# Finding the biaxial strain in its plane that gives Sb2Te2Se (single layer) a chosen film height

For Sb2Te2Se (single layer), the task is to find the biaxial strain in its plane at which the film height equals 7.21 Å to within 0.01 Å. The runs below are PBE calculations done in VASP. The set of allowed settings is limited to 0, +0.5, +1 and +2 %.

At 0 %, the first run gives a value of 7.29 Å. The first run used a setting at one end of the range, and its value came out too high. Only settings on one side remain, so the next run uses +1 %. It gives 7.21 Å. This meets the tolerance, and the search finishes.